At which pressure would the lattice parameter a of KSnI3 (cubic perovskite) come to 5.93 Å, within 0.03 Å? We answered this with r2SCAN runs in VASP. Runs were possible only at 0, 2, 4, 6 and 8 GPa.

At 0 GPa, the first result was 6.22 Å. 4 GPa came next and gave 5.88 Å. It was chosen because the value had been too high and pressure usually shortens the lattice parameters. With the target between the values at 0 GPa and 4 GPa, the next choice was 2 GPa. This gave 6.01 Å. The search ended without a match. 2 GPa and 4 GPa were adjacent settings whose results bracketed 5.93 Å, yet both fell outside the tolerance. 4 GPa came closest with 5.88 Å. Linear interpolation put the target at roughly 3.2 GPa.